Calculations with LDA, performed in VASP 6.6.1, are used to locate the biaxial strain in the (0001) plane at which TaNbC2 (R-3m) has a volume per atom of 10.717 Å³, within 0.010 Å³. Within this study, a crystal can be computed at -1.5, -1, -0.5 and 0 % only.

The first run, at 0 %, gives 10.850 Å³. It is well established that stretching a crystal usually gives it more volume. As the current result was too high, the setting −0.5 % was the sensible next choice, and it returned 10.783 Å³. A linear estimate from the two most recent results points to roughly −0.99 %. The closest setting that can be used is −1 %, and it yields 10.716 Å³. The result falls within the tolerance, which concludes the search.

Taken together, the runs described above are set out in the table that follows, in chronological order.

| strain (%) | volume per atom (Å³) |
|---|---|
| 0 | 10.850 |
| −0.5 | 10.783 |
| −1 | 10.716 |